Our goal is a longitudinal speed of sound of 3.607 km/s, within 0.100 km/s, among 10 crystals that contain copper. We run MACE-MPA-0 in MACE 0.3.16 on one candidate at a time.

We already know the mean atomic mass of all candidates. Here it is:

```
candidate            mean atomic mass (u)
Co4Ni3Cu (P-4m2)                    59.42
CuAgIBr (R3m)                       94.56
CoNi2Cu3 (Pmmm)                     61.16
ZrZnCu2Se4 (I-42m)                  74.95
Al2CuRu (P4/mmm)                    54.64
CuAg3SO (R3m)                       72.54
Ba2Cu3O5 (Cmmm)                     54.53
Ti2NbCo8Cu (Pmm2)                   60.30
Ni2CuRu (R3m)                       70.50
HfCd2Cu4SnS8 (Amm2)                 64.54
```

Earlier results for crystals that contain copper show that those with a higher mean atomic mass mostly have a lower longitudinal speed of sound. We use this to guide the choice. The first candidate is HfCd2Cu4SnS8, and its longitudinal speed of sound comes out as 4.238 km/s. Since the result is too high, the next candidate should have a higher mean atomic mass. We take Ni2CuRu (70.50 u) and get 5.798 km/s. The result for Ni2CuRu breaks the rule of thumb, a reminder that the mean atomic mass is not the only factor. The search continues. Since the result is too high, the next candidate should have a higher mean atomic mass. We take CuAgIBr (94.56 u) and get 2.907 km/s. Too low. We pick ZrZnCu2Se4, whose mean atomic mass is lower at 74.95 u, and obtain 3.634 km/s. With this result, the crystal we were after has been found.